**Searching among crystals of space group R3m that contain nitrogen for a given elastic constant C13**

Using MACE-MPA-0 in MACE 0.3.16, we calculate the elastic constant C13 of 10 crystals of space group R3m that contain nitrogen one at a time until one reaches 64 GPa, within 6 GPa.

Each candidate has already had its formation energy calculated, and these earlier results are summarised below.

| candidate | formation energy (eV/atom) |
|---|---|
| Zr2HfNb2N5 | -1.459 |
| Al5P4N | -0.622 |
| Ti2Nb2VN5 | -1.304 |
| YScIn2N4 | -0.748 |
| Ti2NbVN4 | -1.379 |
| Hf3TiC3N | -1.207 |
| Al4AsP2N | -0.560 |
| Zr4HfCN4 | -1.617 |
| Hf4TiCN4 | -1.660 |
| YSc2Al2N5 | -1.504 |

For crystals of space group R3m that contain nitrogen, earlier results indicate that the formation energy and the elastic constant C13 mostly move in opposite directions, with a higher formation energy going with a lower elastic constant C13. We let this guide the search.

Beginning with YSc2Al2N5, we find an elastic constant C13 of 85 GPa.

That is too high, so the next candidate should have a higher formation energy: Ti2NbVN4, with -1.379 eV/atom, which gives 200 GPa.

The result for Ti2NbVN4 does not follow the expected trend and lies further from the target. So the formation energy is not all that counts, and the search goes on. Since the result is above the target, we turn to a crystal with a higher formation energy, namely Al4AsP2N (-0.560 eV/atom). It gives 64 GPa.

This crystal satisfies the target of 64 GPa, which ends the search.